Selecting among crystals that contain tellurium by formation energy

The aim was to identify which of 12 crystals that contain tellurium had a formation energy of -0.516 eV/atom within 0.040 eV/atom. Candidates were calculated one after the other with r2SCAN+rVV10 in the unnamed plane-wave code.

The table below gives the known mean atomic mass of each candidate.

| candidate | structure | mean atomic mass (u) |
|---|---|---|
| Ge2Sb2Te4Se | Cm | 108.7 |
| Ga8Te2Se3S3 | P3m1 | 71.6 |
| BiAsTe2 | P3m1 | 134.8 |
| Sc3BiTe2Se4 | Cm | 91.5 |
| CrTeO6 | Pm | 34.4 |
| MoTe2 | R3m | 117.0 |
| W3Te5O | Cm | 133.9 |
| ReWTeS3 | P2_1/m | 99.0 |
| HgPbTe2 | P3m1 | 165.7 |
| Cd4Te2SeS | P4/mmm | 102.0 |
| In2Ge2Te5 | P-3m1 | 112.5 |
| InGe2SbTe5 | P3m1 | 113.3 |

Among crystals that contain tellurium, a higher mean atomic mass had mostly gone with a higher formation energy in earlier results, and this was used to select the next candidate.

The calculation for W3Te5O, the first candidate, yielded -0.307 eV/atom. This result was too high, so a crystal with a lower mean atomic mass was taken next: MoTe2, with 117.0 u, gave -0.302 eV/atom. Against the expected tendency, MoTe2 gave a value further from the target. The mean atomic mass was therefore not the only factor, and the search went on. Since the value exceeded the target, the next candidate was chosen with a lower mean atomic mass. The calculation for ReWTeS3 (99.0 u) yielded -0.521 eV/atom. This value fell within the tolerance, so the crystal was accepted and the search was concluded.